The aim is to find, among 16 crystals that contain hafnium, one with a band gap of 2.40 eV, give or take 0.20 eV. Candidates are calculated one by one with SCAN in VASP. Structure relaxation was done separately, with PBE, ahead of the calculations reported here. Already known for all candidates is the mean atomic mass, listed below.

```
candidate      structure  mean atomic mass (u)
SrCaHf2O6         P4/mmm                    58
Hf5SnC6            P-62m                    90
ZrHfO4             I-4m2                    56
CaHfTiPbO6       P-42_1m                    57
MgHfO3               R3c                    50
Mg2HfTiO6           Pmm2                    37
Zr2HfSe6          I4/mmm                    93
HfTi2SnS8           C2/m                    54
CsHf2InO6         P4/mmm                    70
Ba4ZrHfSn2O12     I4/mmm                    62
Ba2HfTiO6           Pmm2                    60
Hf3WO8              Cmmm                    71
Hf2SiSnO8          I-4m2                    53
Zr2HfTiO8           Pmm2                    45
ZrHfN2            P4/mmm                    74
HfMoP2              Imm2                    84
```

The choice is guided by a trend seen earlier for crystals that contain hafnium: those with a higher mean atomic mass tend to have a smaller band gap.

The search opens with Mg2HfTiO6, and the result is 3.21 eV. That is too high, so a crystal with a higher mean atomic mass is next: Zr2HfTiO8, whose mean atomic mass is 45 u. It gives 2.63 eV. A straight line through the last two results puts the target at a mean atomic mass of about 48 u. Of the crystals left, MgHfO3 comes nearest, at 50 u, and gives 5.75 eV. The value for MgHfO3 drifted away from the target despite its mean atomic mass. So mean atomic mass is not all that matters, and the search carries on. As the result exceeds the target, we turned to ZrHfN2, whose mean atomic mass is higher (74 u). The calculated value is 0.00 eV. A linear estimate from the last two results points to a mean atomic mass of about 64 u. The closest remaining candidate is Ba4ZrHfSn2O12 (62 u), which gives 2.51 eV. This crystal fits the target, and the search ends here.